In this example we ask at which thickness of a film with (100) faces the mean nearest-neighbour distance of ZrO2 (I4_1/amd) reaches 1.990 Å, within 0.002 Å. We answer the question with calculations using PBE in Quantum ESPRESSO. The available settings are limited to 4, 6, 8.1 and 10.1 Å, and the answer must be sought among these.

To begin with, we try 10.1 Å, and the result is 2.029 Å. Since the first run sat at the edge of the available settings and its value was too high, the remaining settings all lie on one side. Of these, 8.1 Å is tried next and gives 2.009 Å.

We are still short of the target, although the direction is right. We therefore proceed to 6 Å and find 2.005 Å. The last step went in the right direction but not far enough, so we go further, to 4 Å. This gives 1.989 Å. The result meets the target of 1.990 Å within the tolerance, and no further runs are needed.